Using CHGNet 0.3.0 in the chgnet package, we searched for the pressure that brings the lattice parameter a of Al3BSb4 (Pmm2) to 3.8628 Å, with a tolerance of 0.0400 Å. Only the settings 0, 1.5, 3 and 4.5 GPa were available for runs, and no values between them have been computed.

We began at 0 GPa and obtained 3.9382 Å. The value obtained so far was too high, and since pressure usually shortens the lattice parameters, the search moved to 3 GPa, which gave 3.5994 Å. The runs at 0 GPa and 3 GPa enclose the target, and a run at 1.5 GPa, between the two, gave 3.7482 Å. The search ended without a setting that meets the tolerance. The target of 3.8628 Å lies between the results for the neighbouring settings 0 GPa and 1.5 GPa, but neither comes close enough, and the nearer of the two is 0 GPa with 3.9382 Å. A straight line between the two results reaches the target at about 0.6 GPa.